Which of these 13 crystals that contain sulfur has a density of states near the Fermi level of 0.501 states/eV per atom, to within 0.020 states/eV per atom? To find out, we calculate the density of states near the Fermi level for one candidate at a time, using PW91 in FLEUR. The crystal structures used here were relaxed beforehand with a different method, PBE+D3(BJ).

Before we start, it helps to look at the known mean atomic mass of each candidate, listed below.

```
candidate         mean atomic mass (u)
TiSnSe2S2 (P2/m)                    65
NbMoSeS3 (P3m1)                     61
NbSnSeS3 (P3m1)                     64
TaMoSeS3 (P3m1)                     75
ReWS4 (P-6m2)                       83
TaSeS (P-6m2)                       97
VSnSeS3 (P3m1)                      57
TiS2 (CdI2 type)                    37
ReSeS (P-6m2)                       99
NbWSe2S2 (Cm)                       83
Re2SeS3 (P3m1)                      91
TaMoS4 (Pm)                         68
ReMoSeS3 (P3m1)                     76
```

Let us use what is already known about crystals that contain sulfur. For these crystals, earlier results show that a higher mean atomic mass mostly comes with a higher density of states near the Fermi level, and this helps us decide which candidate to try.

1. First we take ReWS4, for which the density of states near the Fermi level is 0.582 states/eV per atom.
2. To bring the value down, a crystal with a lower mean atomic mass is needed. ReMoSeS3, with a mean atomic mass of 76 u, gives 0.521 states/eV per atom.

We can stop here: this crystal meets the target of 0.501 states/eV per atom.